The question is what pressure brings the density of CaMgTe2Se8 (I-4) to 5.787 g/cm³, give or take 0.030 g/cm³. It is settled by PBEsol calculations in VASP. No setting other than 0, 2, 4 and 8 GPa can be run.

A first run is made at 0 GPa. It gives 5.131 g/cm³. So far the result is too low. It is known that pressure raises the density. The search therefore moves to 2 GPa, which gives 5.314 g/cm³. The last two runs, joined by a straight line, point to about 7.2 GPa. The run is made at 8 GPa, the nearest setting, and gives 5.769 g/cm³. That is within the tolerance, so the search ends here.